**The biaxial strain in the (001) plane needed for a given maximum zone-centre phonon frequency without LO shift of CaPd2As2 (I4/mmm)**

This section finds the biaxial strain in the (001) plane at which the maximum zone-centre phonon frequency without LO shift of CaPd2As2 (I4/mmm) comes to 246 cm⁻¹, within 1 cm⁻¹, using calculations with PBEsol in VASP 6.6.1. Calculations are available only at 0, +1, +2 and +3 %.

Starting at 0 %, the result is 249 cm⁻¹. At the first setting, which lies at the edge of the range, the value was too high. The search continues on the only side left, with +2 %, and the result is 239 cm⁻¹. Drawing a straight line through the last two results puts the target near +0.6 %. The run is made at +1 %, the nearest available setting, and gives 246 cm⁻¹. Since the value is now within the tolerance, no further runs are needed. The search took three runs in all.